### Finding the biaxial strain in the (110) plane that gives Zr3HfO8 (I-42m) a chosen strain normal to the plane

The question here is at which biaxial strain in the (110) plane the strain normal to the plane of Zr3HfO8 (I-42m) reaches 0.643 %, to within 0.100 %. We answer it with PET-OMAD-S calculations in UPET 0.3.1. The available settings are -1.6, -0.8, +0.8 and +1.6 %. Any answer therefore has to be one of these values.

The first run, at +0.8 %, gives -0.607 %. The result so far is too low. Since a crystal that is stretched in a plane usually gets thinner across it, the next setting should lie on the side that corrects this, so we ran -1.6 %, which gave 1.213 %. The last two runs define a straight line, and it meets the target at about -0.85 %. Since -0.8 % is the nearest setting we can use, we run there and find 0.598 %. The value is within the tolerance, which completes the search after three runs.